A band gap of 6.617 eV, within 0.200 eV, is sought among 14 crystals of space group C2. For this purpose, the candidates are calculated individually with GPAW at the HSE06@PBE level. The structures used here were obtained from a previous relaxation with r2SCAN. Known values of the mean atomic mass are collected for every candidate in the table below.

```
candidate,mean atomic mass (u)
Mg2CdHg3Te6,127.4
LaTa2AlS8,65.4
In2Ag2Te3S,107.5
LaTa2AlO8,54.6
HfSi2GeO8,36.3
Ta3NbN4,86.5
LaTa2AlSe8,96.6
ZrSi2GeO8,29.0
MgGe2SnO7,36.4
Li4GeCO6,17.4
Al2Ga3InP6,47.0
Si3C2O10,17.9
Cs2AlGaS4,61.3
Zn2Ge2AsP3,55.5
```

In earlier results for crystals of space group C2, the mean atomic mass and the band gap mostly change in opposite directions. This relation, limited to crystals of space group C2, served as a guide in the search. For Cs2AlGaS4, the first candidate, the band gap is calculated to be 4.302 eV. With the result below the target, ZrSi2GeO8 is selected next for its lower mean atomic mass of 29.0 u. This yields 6.496 eV. As this value lies within the tolerance of the target, the search among the crystals was concluded with this candidate.